## Tuning the minimum optical phonon frequency of Zr2HfTiO8 (I-42m) by biaxial strain in the (110) plane

The aim is to find the biaxial strain in the (110) plane that brings the minimum optical phonon frequency of Zr2HfTiO8 (I-42m) to 70 cm⁻¹, to within 2 cm⁻¹. Calculations use r2SCAN in the unnamed plane-wave code. We can run at -3, -2, -1 and 0 % only.

Starting at -1 %, the calculation yields 94 cm⁻¹.

The value is above the target. With only one point, the direction is unclear, so we try 0 % and get 105 cm⁻¹.

Next, a linear estimate: about -3.2 %. The nearest available setting is -3 %, and it gives 69 cm⁻¹.

This lies within the tolerance of the target, so the search ends after three runs.